Ga6SeS5 (Cm): adjusting biaxial strain in the (100) plane to reach a wanted minimum direct gap

At what biaxial strain in the (100) plane does the minimum direct gap of Ga6SeS5 (Cm) come to 1.077 eV, within 0.010 eV? Calculations with PBE+D3(BJ) in GPAW 26.7.0 will settle this. It is worth stating the constraint explicitly: the only settings available for runs are 0, +1, +2 and +3 %.

Starting at 0 %, we find 1.298 eV. With the first run at one end of the range and its value too high, there is only one direction left to search. +1 % comes next and yields 1.219 eV. A straight line through the last two runs reaches the target at about +2.8 %. The nearest available setting is +3 %, and it gives 1.077 eV. This is within the tolerance, and the search is complete after three runs.